Calculations with r2SCAN in the unnamed plane-wave code were used to find the strain along [110] under uniaxial stress giving IrO2 (rutile) a density of 11.779 g/cm³, within 0.010 g/cm³. The set of settings was fixed in advance at -3, -2, -1 and 0 %, so runs could be made at these values only.

A first run at 0 % gave 11.696 g/cm³. Because stretching a crystal usually lowers its density and the value so far was too low, the setting -2 % was tried next. It gave 11.855 g/cm³.

From the last two runs, a linear estimate pointed to about -1.0 %. At -1 %, the nearest setting available, the result was 11.776 g/cm³. The value lay within the tolerance, which ended the search.